The question is which biaxial strain in the (001) plane brings the volume per atom of WSiGe (Cmmm) to 14.30 Å³, with a tolerance of 0.05 Å³. It is answered with SevenNet-l3i5 calculations in SevenNet. The available settings are limited to -2.4, -1.2, 0, +1.2 and +2.4 %.

The search begins at -2.4 %, which gives 14.09 Å³. So far the result is too low. It is known that stretching a crystal usually gives it more volume. This points to 0 % as the next setting, and it gives 14.54 Å³. From a straight line through the two latest points, the target lies at about -1.3 %. At -1.2 %, the nearest setting, the result is 14.32 Å³. With 14.32 Å³ at -1.2 %, the target is reached. In total, three runs were needed.